# Finding the thickness of a film with (11-20) faces that gives BeTe (wurtzite) the wanted ionisation energy

At what thickness of a film with (11-20) faces does BeTe (wurtzite) reach an ionisation energy of 5.714 eV, within 0.040 eV? To find out, I run calculations with HSE06@PBE in GPAW. The structures used here come from earlier relaxations with PBE. Runs are possible only at the following settings: 4, 8, 12 and 16 Å.

Starting at 8 Å, the calculation gives 5.950 eV. That is higher than wanted. A second run at 4 Å, to find the direction, gives 6.376 eV. The direction was wrong. On the other side, at 12 Å, the value is 5.724 eV. With this result inside the tolerance, the search is complete after three runs.

For reference, here are all of these runs in the order they were carried out.

| thickness (Å) | ionisation energy (eV) |
|---|---|
| 8 | 5.950 |
| 4 | 6.376 |
| 12 | 5.724 |